Finding a target ionisation energy among films with (11-20) faces

Among 13 films with (11-20) faces, the search looks for one with an ionisation energy of 5.858 eV (within 0.080 eV). Each candidate is calculated separately with PBEsol in VASP. The table below lists the band gap of each candidate, taken from earlier calculations.

<table>
<tr><th>candidate</th><th>crystal structure</th><th>film</th><th>band gap (eV)</th></tr>
<tr><td>ScAlO3(11-20)</td><td>R3m</td><td>8.0 Å</td><td>3.958</td></tr>
<tr><td>AlIn2Sb2As(11-20)</td><td>P3m1</td><td>8.8 Å</td><td>0.828</td></tr>
<tr><td>InBSbN(11-20)</td><td>P3m1</td><td>7.2 Å</td><td>0.201</td></tr>
<tr><td>Al4InSb5(11-20)</td><td>R3m</td><td>4.4 Å</td><td>1.319</td></tr>
<tr><td>MgZnSe2(11-20)</td><td>P3m1</td><td>4.1 Å</td><td>2.913</td></tr>
<tr><td>YScInN3(11-20)</td><td>P3m1</td><td>8.3 Å</td><td>0.792</td></tr>
<tr><td>Mg3P2(11-20)</td><td>P-3m1</td><td>12.4 Å</td><td>0.919</td></tr>
<tr><td>BaSrI2F2(11-20)</td><td>R-3m</td><td>4.3 Å</td><td>3.563</td></tr>
<tr><td>Li2SnN2(11-20)</td><td>P-3m1</td><td>8.1 Å</td><td>0.648</td></tr>
<tr><td>Mg3HgSe2S2(11-20)</td><td>P3m1</td><td>10.4 Å</td><td>1.759</td></tr>
<tr><td>BeO(11-20)</td><td>wurtzite</td><td>13.5 Å</td><td>6.130</td></tr>
<tr><td>Al4GaSb3P2(11-20)</td><td>R3m</td><td>4.2 Å</td><td>1.520</td></tr>
<tr><td>CdS(11-20)</td><td>wurtzite</td><td>4.1 Å</td><td>2.369</td></tr>
</table>

Within films with (11-20) faces, previous results show a link between the two properties: a larger band gap mostly means a higher ionisation energy. The next candidate is chosen with this in mind. ScAlO3(11-20) is calculated first, with a result of 6.379 eV. Too high, so the next choice is MgZnSe2(11-20), whose band gap is smaller (2.913 eV). The result is 6.251 eV. That is above the target. The next candidate therefore has a smaller band gap: Mg3HgSe2S2(11-20), at 1.759 eV, which gives 5.896 eV. It matches the target of 5.858 eV, so the search ends here.